Which of 13 crystals with the half-Heusler structure that contain gold has a volume per atom of 19.081 Å³, within 0.200 Å³? The volume per atom is calculated one candidate at a time with PET-OMat-S in UPET 0.3.1. The mean atomic mass of each candidate is already known. It is listed below.

| candidate | mean atomic mass (u) |
|---|---|
| ZrGaAu | 119.3 |
| MnAuSn | 123.5 |
| HfAlAu | 134.1 |
| AlGaAu | 97.9 |
| InCuAu | 125.1 |
| InAuSn | 143.5 |
| MgAuSb | 114.3 |
| MnAuSb | 124.6 |
| ScAuGe | 104.9 |
| InAgAu | 139.9 |
| CdAuSb | 143.7 |
| TiGaAu | 104.9 |
| ScAuSn | 120.2 |

Among crystals with the half-Heusler structure that contain gold, earlier results link a higher mean atomic mass to a larger volume per atom in most cases. We use this to choose.

We start with ScAuSn, which gives 22.998 Å³. This is too high. A crystal with a lower mean atomic mass is next: AlGaAu, with 97.9 u. It gives 19.033 Å³. This is the crystal sought. The search ends after two runs.